Identifying a crystal with a prescribed density among crystals of three elements

To find a crystal among 10 crystals of three elements whose density equals 10.29 g/cm³ within 0.30 g/cm³, we calculated the density candidate by candidate using PET-OMAD-S+D3(BJ) in UPET 0.3.1. The table below gives the known mean atomic mass for every candidate.

```
candidate,structure,mean atomic mass (u)
ZnGeP2,I-42d,50.0
WTeS,R3m,114.5
HfSn3O8,Pmmm,55.2
Ru2SiGe,P2_1,75.7
Hf2SN2,P-3m1,83.4
CaTiO3,R-3,27.2
Al5As2P3,Imm2,37.8
Al4Sb3As,Pmm2,68.5
GaInAs2,Pmn2_1,83.6
W2TeSe3,P-3m1,122.0
```

The choice of candidates was guided by earlier results for crystals of three elements, in which a higher mean atomic mass mostly goes together with a higher density.

We began with ZnGeP2, for which the calculation yields 4.34 g/cm³. This is below the target, so we turned to a crystal with a higher mean atomic mass, namely WTeS (114.5 u), which gives 9.90 g/cm³. Going by a linear estimate through the last two results, the target lies at a mean atomic mass near 119.0 u. Among the remaining crystals, W2TeSe3 is closest with 122.0 u, and it gives 10.23 g/cm³. The crystal thus meets the target of 10.29 g/cm³ within the tolerance and is the one the search was aimed at.